**Dependence of the minimum direct gap of BN (wurtzite) on thickness of a film with (11-20) faces**

Question: at which thickness of a film with (11-20) faces does the minimum direct gap of BN (wurtzite) reach 4.15 eV, within 0.08 eV? The answer is obtained from HSE06@PBE calculations in GPAW. The crystal structures were relaxed beforehand with PBEsol. Calculations are available only at 3.8, 5.1, 6.4 and 7.6 Å.

Run 1: 5.1 Å, result 5.43 eV. Above target, direction unknown. A second run at 6.4 Å gives 5.52 eV. Since the result moved away from the target, the search turns to the other side, 3.8 Å, giving 4.17 eV. The deviation from the target 4.15 eV is within the tolerance, so the search stops here.

All runs described above are listed below in the order in which they were carried out.

```
thickness (Å)  minimum direct gap (eV)
5.1                               5.43
6.4                               5.52
3.8                               4.17
```